We seek, among 12 crystals that contain arsenic, a crystal whose band gap equals 1.944 eV to within 0.050 eV, calculating the band gap of each candidate in turn with VASP using G0W0@PBE. The geometries entering these calculations stem from an earlier relaxation with r2SCAN.

The table below gives the mean atomic mass of each candidate, which is known beforehand.

```
candidate	mean atomic mass (u)
Al2AsP (Pm)	40.0
Al4AsP3 (Amm2)	34.5
Tl2SnAs2S6 (P-3)	79.1
RuAs2 (Pnnm)	83.6
AlInAsP (Pmm2)	61.9
AlIn5As4P2 (Pmm2)	80.2
Tl3AsS3 (R3m)	112.0
AlGaIn2As4 (Amm2)	78.3
AlGaAsP (I2_12_12_1)	50.7
In4AsP3 (Cm)	78.4
Al4SbAs3 (Pmm2)	56.8
GaInAsP (Pmm2)	72.6
```

For crystals that contain arsenic, earlier results show that the mean atomic mass and the band gap mostly move in opposite directions, with a higher mean atomic mass usually coinciding with a smaller band gap, and the search made use of this. The first calculation, for Al4SbAs3, returns 1.476 eV. As the result falls short of the target, the search turns to a crystal with a lower mean atomic mass, namely Al4AsP3 (34.5 u), and obtains 2.067 eV. The linear estimate points to a mean atomic mass of about 39.1 u, and among the crystals still available Al2AsP, at 40.0 u, lies closest. It gives 2.030 eV. On a linear estimate from the two latest results, the target corresponds to a mean atomic mass of roughly 52.8 u, so AlGaAsP (50.7 u), the closest of those left, is calculated next and yields 1.935 eV. AlGaAsP meets the target with 1.935 eV, after four runs.